Among 16 crystals of space group R-3m, one with a formation energy of -0.592 eV/atom, within 0.070 eV/atom, is sought. The formation energy is calculated for one candidate at a time at the r2SCAN level with VASP.

For each candidate, the mean nearest-neighbour distance obtained in earlier calculations is summarised in the table below.

```
candidate  mean nearest-neighbour distance (Å)
Cu6Sb3As                                2.4386
Hf5B4N                                  2.3663
BaNa6P                                  3.1580
LiN3                                    1.4388
InAgS2                                  2.6818
Ca3Mn2O8                                1.8277
AgAu3Se2                                2.7189
CdSn2As2                                2.7914
In2PTe                                  2.8542
NbVC2                                   2.1428
Zr2CN                                   2.3218
TiMo3                                   2.7109
Y2Zn17                                  2.5952
Hf2Nb2CN3                               2.2320
Al2AsCNO                                1.9661
PdRu                                    2.7055
```

Candidates are selected on the basis that, for crystals of space group R-3m, earlier results mostly link a larger mean nearest-neighbour distance with a higher formation energy.

1. A value of -0.085 eV/atom is obtained for CdSn2As2, the first candidate.
2. As the result is too high, Cu6Sb3As is calculated next, its mean nearest-neighbour distance of 2.4386 Å being smaller. It yields 0.215 eV/atom.
3. Contrary to expectation, the result for Cu6Sb3As departs further from the target. The mean nearest-neighbour distance thus provides only a partial guide, and the search goes on. A smaller mean nearest-neighbour distance is sought next because the value is too high, and Al2AsCNO, with a mean nearest-neighbour distance of 1.9661 Å, gives -0.709 eV/atom.
4. A linear estimate from the last two results puts the target near a mean nearest-neighbour distance of 2.0259 Å. The nearest remaining candidate, NbVC2, with 2.1428 Å, yields -0.603 eV/atom.

The target of -0.592 eV/atom is thus met by this crystal, and no further candidates were examined.